Adjusting biaxial strain in the (0001) plane to reach a target volume per atom in SiC (P6_3mc)

The aim is to find the biaxial strain in the (0001) plane at which the volume per atom of SiC (P6_3mc) reaches 10.55 Å³, within 0.02 Å³, using PBE calculations in GPAW. Runs are possible only at the following settings: -0.8, 0, +0.8 and +1.6 %.

A first run at -0.8 % comes out at 10.40 Å³. So far the result is too low. It is known that stretching a crystal usually gives it more volume. Following this, the search moves to +0.8 % and obtains 10.70 Å³. Following a linear estimate from the last two results, the target lies near 0.00 %, so the next run is at 0 %. It gives 10.55 Å³. With this result inside the tolerance, no further runs are needed.